This section follows a search through 9 crystals that contain selenium for a bulk modulus of 45.35 GPa, with a tolerance of 0.80 GPa, where each candidate was calculated in turn with MACE-MPA-0 in MACE. The following table gathers the volume per atom of the candidates, taken from earlier calculations.

| candidate | structure | volume per atom (Å³) |
|---|---|---|
| Ba2ScNbSe6 | Fm-3m | 28.13 |
| TlBiTeSe | C2/m | 33.61 |
| Sb4Te5Se | Cm | 33.40 |
| Zn3HgTe2Se2 | Pm | 28.22 |
| GeSnTeSe | R3m | 28.62 |
| ZnAu2SiSe2S2 | C2 | 23.00 |
| AlAuSe2 | P3m1 | 25.53 |
| GaCd2AgSe2S2 | Fmm2 | 26.09 |
| ZrZnCu2Se4 | I-42m | 23.91 |

The choice of candidates was guided by a trend seen earlier for crystals that contain selenium: where the volume per atom is larger, the bulk modulus is mostly lower.

Starting with Ba2ScNbSe6, the calculation yields 47.05 GPa. Since the result lies above the target, the next candidate has a larger volume per atom. It is GeSnTeSe, at 28.62 Å³, and it gives 28.39 GPa. Being too low, the result leads to Zn3HgTe2Se2, a candidate with a smaller volume per atom of 28.22 Å³. Its calculation gives 44.91 GPa. This is the crystal that was sought, and the search ends here.